Selection of a crystal by change in volume per atom from bismuth-doped crystals

Which of 12 bismuth-doped crystals comes to a change in volume per atom of 2.51 %, within 0.10 %, was determined through successive PBE calculations in VASP, one candidate per run.

The table below lists the candidates together with their distance to the site's neighbours, taken from earlier calculations.

\begin{tabular}{lrrr}
\hline
candidate & crystal structure & defect & mean distance to neighbours (Å) \\
\hline
CdPb2SeS2 & P3m1 & Bi-doped, cell of 24 atoms & 2.9209 \\
Si2GeN4 & Imma & Bi-doped, cell of 28 atoms & 2.1999 \\
CaPd2Ge2 & I4/mmm & Bi-doped, −1.5\% biaxial strain in the (001) plane, cell of 25 atoms & 2.7706 \\
Si2N2O & Cmc2\_1 & Bi-doped, cell of 30 atoms & 2.1683 \\
La2SnS5 & Pbam & Bi-doped, cell of 32 atoms & 2.7819 \\
S & P3\_221 & Bi-doped, cell of 27 atoms & 2.5651 \\
Ir3WO8 & Immm & Bi-doped, cell of 24 atoms & 2.2413 \\
Cd3SeS2 & C2 & Bi-doped, cell of 24 atoms & 3.2281 \\
CaMg7Si4 & P-43m & Bi-doped, cell of 24 atoms & 2.8784 \\
HfSiO4 & I4\_1/amd & Bi-doped, cell of 36 atoms & 2.3122 \\
Si & P6\_3/mmc & Bi-doped, cell of 36 atoms & 2.6573 \\
MoP & WC type & Bi-doped, cell of 36 atoms & 2.6568 \\
\hline
\end{tabular}

For bismuth-doped crystals, earlier calculations indicate that the change in volume per atom is mostly smaller where the distance to the site's neighbours is larger. The search made use of this.

The first candidate is Bi-doped CaPd2Ge2, whose change in volume per atom comes out as 2.36 %.

Too low a value calls for a smaller distance to the site's neighbours, so Bi-doped Si, with 2.6573 Å, follows and gives 2.08 %.

The value for Bi-doped Si departs from the expected trend, and the distance to the site's neighbours is therefore not all that counts. Since the value falls short of the target, the next candidate is Bi-doped S, whose distance to the site's neighbours is smaller at 2.5651 Å. Its result is 1.94 %.

For Bi-doped S, the value went in the opposite direction to that expected, so the distance to the site's neighbours alone does not determine the outcome. As the value is below the target, Bi-doped HfSiO4 is chosen next for its smaller distance to the site's neighbours of 2.3122 Å, and it gives 2.56 %.

This crystal is therefore the one that was sought, and the search ended there.